**Search for the pressure that gives CsPbI3 (cubic perovskite) a target lattice parameter a**

Sought: the pressure at which the lattice parameter a of CsPbI3 (cubic perovskite) reaches 5.8556 Å, within 0.0200 Å. This is answered by calculations with LDA in CP2K. Runs can be performed at the following settings only: 0, 2, 4 and 6 GPa.

First, 0 GPa is tried, giving 6.1277 Å.

So far the result is too high. It is known that pressure usually shortens the lattice parameters. The next setting was therefore 2 GPa, which gave 5.9642 Å.

The last two runs, joined by a straight line, point to about 3.3 GPa. At 4 GPa, the nearest available, 5.8464 Å is obtained.

The target of 5.8556 Å is met within the tolerance. The search is complete after three runs.